Which of 12 crystals that contain silicon has a minimum direct gap of 4.61 eV, within 0.20 eV? To answer this, rev-vdW-DF2 calculations in VASP 6.6.1 were run for one candidate at a time. The geometries came from an earlier relaxation with r2SCAN.

Known values of the mean atomic mass for the candidates were as follows.

| candidate | mean atomic mass (u) |
|---|---|
| SiGe3 (P3m1) | 61.49 |
| SiGe4 (C2/m) | 63.72 |
| Si2SnO6 (C222) | 30.10 |
| SiTe2 (I-42d) | 94.43 |
| CdAg2SiSe4 (I-42m) | 84.01 |
| SiO2 (P6_222) | 20.03 |
| Si4Ge (I-4m2) | 36.99 |
| Si4Sn (I-4m2) | 46.21 |
| SiGeSnO6 (P1) | 35.05 |
| Si3Sn (C2/m) | 50.74 |
| Si2GeO6 (C222) | 24.98 |
| SiGeO4 (P2_1/c) | 27.45 |

Earlier data on crystals that contain silicon linked a higher mean atomic mass with a smaller minimum direct gap in most cases. This relation, limited to crystals that contain silicon, directed the search.

The first candidate was SiGe3, with a calculated minimum direct gap of 0.15 eV. Since the value fell short of the target, Si2GeO6 was chosen for its lower mean atomic mass of 24.98 u. Its result was 4.71 eV. The match was found here, after two runs.